### Selection of crystals that contain hafnium by longitudinal speed of sound

The objective is to find, among 11 crystals that contain hafnium, a crystal whose longitudinal speed of sound is 6.4 km/s within 0.1 km/s. Each candidate is calculated separately with r2SCAN in the unnamed code. Values of the volume per atom from earlier calculations are available for all candidates and are tabulated below.

```
candidate	volume per atom (Å³)
HfTiC2 (P4/mmm)	11.4
ZrHfSiC (P4/mmm)	16.1
Hf2Ni3S2 (R-3m)	14.6
ZrHfAsC (P4/mmm)	16.5
HfWN2 (P-6m2)	11.0
MgHf2ZnO6 (R3)	11.5
ZrHf3N4 (P-6m2)	11.7
ZrHf3Si8 (Cm)	16.3
HfNb2VN4 (P-6m2)	10.4
Hf3Ge (Pm-3n)	19.9
HfNbB4 (P6/mmm)	9.5
```

The selection relies on a trend seen in earlier results for crystals that contain hafnium: those with a larger volume per atom mostly have a lower longitudinal speed of sound.

A first calculation, for Hf2Ni3S2, gives 4.9 km/s. With the result too low, a candidate with a smaller volume per atom is selected, namely HfNb2VN4 at 10.4 Å³. It yields 7.7 km/s. Using a linear estimate from the last two results, the target corresponds to a volume per atom of about 12.3 Å³. ZrHf3N4 is closest with 11.7 Å³, and its calculation yields 6.4 km/s. This is the crystal in question, and no further candidates are examined.